The task is to find the pressure at which LiInTl2Cl6 (P-3m1) has a minimum direct gap of 5.256 eV, within 0.020 eV. I use PBE0 in VASP for the calculations. Before these calculations, I relaxed the crystal structures with a different method, PBE. I can only run the calculations at 0, 2, 4 and 6 GPa, so the answer must be picked from these settings.

I begin with 0 GPa, which yields 5.688 eV.

My first run already used a setting at one end of the range, and its value came out too high. That leaves only settings on one side, so I try 4 GPa next. It gives 5.246 eV.

That is close enough to 5.256 eV, and the search ends.

If I interpolate between the runs, I expect exactly 5.256 eV at about 3.91 GPa.